The aim is to identify, among 15 crystals of 5 elements, a crystal whose band gap is 2.528 eV to within 0.100 eV. Candidates are calculated one after another with PBEsol using VASP. Each candidate's mean nearest-neighbour distance has already been calculated. The values are given in the table below.

| candidate | mean nearest-neighbour distance (Å) |
|---|---|
| KLaZrSnO6 (I-4) | 2.17 |
| BaSrCd2As4O14 (P1) | 1.83 |
| SrCaScIrO6 (F-43m) | 2.12 |
| NaGaSiGeO6 (C2) | 1.77 |
| Sc2V2AlGaAs2 (P2_1) | 2.55 |
| Hf3Si2Ge2SnO16 (C2) | 1.78 |
| ZrHfTiSiO8 (I-4) | 1.82 |
| SnPb3TeSe2S (Fmmm) | 2.99 |
| LuYTaNbO8 (P2) | 1.97 |
| Sc2ZrAs2SeS (Pmm2) | 2.62 |
| Ba2SrTi4PbO12 (Cm) | 2.05 |
| Mg3Cd4HgSe4S4 (P3m1) | 2.51 |
| Cs2InAgCl2F4 (I4/mmm) | 2.43 |
| Cs6Y2ScAs3Se3 (P-62m) | 3.06 |
| Ga3InSbAs2P (Pm) | 2.46 |

For crystals of 5 elements, earlier results indicate that mean nearest-neighbour distance and band gap mostly move in opposite directions. Candidates with a larger mean nearest-neighbour distance are therefore expected to have a smaller band gap.

Ba2SrTi4PbO12 is taken first. Its band gap comes out as 2.080 eV.

Since the result is below target, BaSrCd2As4O14 is chosen for its smaller mean nearest-neighbour distance of 1.83 Å. It gives 2.523 eV.

The search therefore ends with this crystal, having required two runs in total.